### Finding the biaxial strain in the (001) plane that sets the mean nearest-neighbour distance of GaIn2As3 (I-4m2)

The target is a mean nearest-neighbour distance of 2.5909 Å for GaIn2As3 (I-4m2), with a tolerance of 0.0010 Å. The biaxial strain in the (001) plane is varied, and each setting is calculated with PET-OMat-S in UPET 0.3.1. Only the values -2.4, -1.6, -0.8 and 0 % can be sampled in the calculations.

The starting point is 0 %. It gives 2.5976 Å. The last value was too high. It is known that stretching a crystal usually moves its atoms apart. This points to −0.8 % as the next setting. The run gave 2.5903 Å. The result is within the tolerance, so the search stops. In total we made two runs. Between the runs, an interpolation puts the exact value of 2.5909 Å at about −0.734 %.